For ScAl2GaN4 (Cm), the change in volume per atom depends on the pressure. The aim is to find the setting that gives -1.318 % within a tolerance of 0.200 %, and SevenNet-l3i5 calculations in SevenNet are used for this. The settings at which a calculation may be performed are restricted to 2.5, 5, 7.5 and 10 GPa.

First, the calculation is carried out at 5 GPa. The result is -2.739 %.

As the result lies too low and one run gives no direction, a second calculation is carried out at 7.5 GPa. It yields -3.968 %.

A straight-line estimate from the last two runs gives approximately 2.1 GPa. The nearest possible setting, 2.5 GPa, is taken, and a value of -1.419 % results.

Since this lies within the tolerance, no further run is needed.

A summary of all runs is given in the following table, arranged in the order in which they were made.

| pressure (GPa) | change in volume (%) |
|---|---|
| 5 | -2.739 |
| 7.5 | -3.968 |
| 2.5 | -1.419 |